# A target effective hole mass among crystals that contain gallium

The question is which of 8 crystals that contain gallium reaches an effective hole mass of 0.14 mₑ, to within 0.01 mₑ. Each candidate is calculated in turn using PBE+rVV10L in VASP. All structures used here had first been relaxed with PBE+D3(BJ).

The band gap of each candidate is known from earlier calculations and is listed in the table below.

| candidate | structure | band gap (eV) |
|---|---|---|
| GaIn3Se3S | P3m1 | 0.396 |
| Al3GaIn4Se4S4 | Pm | 1.045 |
| Ga4TeSe3 | P3m1 | 0.446 |
| AlGa3In4Se4S4 | Pm | 0.745 |
| GaInS2 | P-6m2 | 1.005 |
| AlGaIn2Se2S2 | Pm | 0.962 |
| GaTlS2 | P-6m2 | 0.305 |
| Ga3InSe4 | P3m1 | 0.495 |

The choice was guided by earlier results for crystals that contain gallium, among which those with a larger band gap mostly also have a larger effective hole mass.

We start with AlGaIn2Se2S2, which gives an effective hole mass of 0.29 mₑ.

Too high, so a crystal with a smaller band gap is tried: GaIn3Se3S, at 0.396 eV, which gives 0.14 mₑ.

The search stopped here, since this crystal gives the required value within the tolerance.